I search 9 crystals of space group P4/mmm for a basal-plane phonon-limited resistivity at 300 K of 5.52 μΩ cm, allowing 0.90 μΩ cm. One candidate at a time, I compute the basal-plane phonon-limited resistivity at 300 K with r2SCAN in the unnamed plane-wave code. Earlier calculations give the Drude plasma energy of each candidate, as listed below.

```
candidate  Drude plasma energy (eV)
ZrHfC2                          3.3
Al3Ni2Ag                        7.0
TiTa2Mo3                        7.4
CoAuSn4                         4.9
HfNbGe2                         4.4
WMo2                            7.6
HfNbC2                          6.2
NbMo5                           7.6
InAuPd2                         4.0
```

In earlier results for crystals of space group P4/mmm, the basal-plane phonon-limited resistivity at 300 K is mostly lower when the Drude plasma energy is higher. This tells me which candidate to try. I begin with Al3Ni2Ag and get a basal-plane phonon-limited resistivity at 300 K of 6.70 μΩ cm. Too high. I move to a higher Drude plasma energy and choose TiTa2Mo3 (7.4 eV), which gives 13.82 μΩ cm. The result for TiTa2Mo3 moved away from the target, against the rule of thumb. So the Drude plasma energy is not all that counts, and I continue the search. To bring the value down I need a higher Drude plasma energy, so I calculate WMo2 (7.6 eV) and find 6.36 μΩ cm. With this I have found the crystal for the target of 5.52 μΩ cm after three runs.